# Selecting one of the crystals of space group Cm by its minimum direct gap

The search looks among 13 crystals of space group Cm for one with a minimum direct gap of 4.07 eV, within 0.08 eV. Each candidate is calculated in turn with revTPSS in VASP. The crystal structures had been relaxed with r2SCAN before these calculations. The mean atomic mass of each candidate is already known. It is listed below.

| candidate | mean atomic mass (u) |
|---|---|
| VZnAsO6 | 31.92 |
| Al2Ga3InP6 | 46.98 |
| GePbSb2TeSe4 | 107.43 |
| Mg5Zn3Se4S4 | 47.61 |
| Al2Ga3InSb6 | 92.38 |
| Al2Ga3InN6 | 38.50 |
| Sc2Cd3SnO8 | 48.13 |
| Ge2Sb2Te5 | 114.09 |
| Ge2BiSbS5 | 70.70 |
| Al2Ga3InAs6 | 68.96 |
| TaNbAl2O8 | 37.98 |
| WSnO5 | 54.65 |
| SiGe11 | 68.92 |

Earlier results for crystals of space group Cm show that those with a higher mean atomic mass mostly have a smaller minimum direct gap. This trend guided the choice of candidates.

1. Mg5Zn3Se4S4 is calculated first. Its minimum direct gap comes out as 2.12 eV.
2. The result is below the target. So the next candidate has a lower mean atomic mass: TaNbAl2O8, at 37.98 u. It gives 4.04 eV.

This crystal is therefore the one sought.